The question is at which pressure the lattice parameter a of SrRuO3 (cubic perovskite) reaches 3.8717 Å, within 0.0030 Å. Calculations with PBEsol in the unnamed plane-wave code answer it. No runs can be made at settings other than 0, 2.5, 5 and 7.5 GPa.

The first run is made at 0 GPa. It gives 3.9085 Å. The current value is too high. It is known that pressure usually shortens the lattice parameters. The next setting is chosen on that basis. The run uses 5 GPa. It gives 3.8733 Å. The target of 3.8717 Å is met within the tolerance. The search stops here.